The aim of this search is a Debye temperature of 296.14 K within 10.00 K among 9 crystals that contain indium. The Debye temperature of each candidate was calculated individually with PET-OMat-S in UPET 0.3.1.

I used the already known mean atomic masses of the candidates, collected in the following table.

```
candidate        structure  mean atomic mass (u)
ScInN2                 R3m                 46.95
AlGa4InN6               Cm                 42.06
In3P2N                P3m1                 70.07
La3InC               Pm-3m                108.71
In4BiSbP2             Pmm2                106.50
Y2Ga9InN12              P1                 45.34
In2CuAgSe2S2            C2                 77.89
InSb           zinc blende                118.29
Al3In3SbAs2P3           Pm                 65.83
```

Earlier results for crystals that contain indium show that those with a higher mean atomic mass mostly have a lower Debye temperature. I used this to guide the choice of the next candidate.

For the first candidate, In4BiSbP2, the calculation gives 197.51 K. Since the result falls short of the target, the next candidate has a lower mean atomic mass. I took In2CuAgSe2S2 (77.89 u) and obtained 214.28 K. Because this is too low, I picked Al3In3SbAs2P3 next, with a lower mean atomic mass (65.83 u). The calculation yields 302.14 K. This crystal is therefore the one I was looking for.